# Finding the biaxial strain in the (001) plane at which V2W2CN3 (Pmm2) reaches a target density

Exercise: at which biaxial strain in the (001) plane does the density of V2W2CN3 (Pmm2) reach 11.43 g/cm³, within 0.03 g/cm³? Calculations with PBEsol in Quantum ESPRESSO answer this. The search is restricted to -1, 0, +1 and +2 %, since no other settings can be run.

At 0 %, the first run gives 11.60 g/cm³.

So far the result is too high, and stretching a crystal usually lowers its density. This points to +2 %, which gives 11.27 g/cm³.

By a straight line through the last two runs, the target lies at about +1.0 %. Running +1 %, the closest available, yields 11.43 g/cm³.

This is within the tolerance, and the search stops here, after three runs.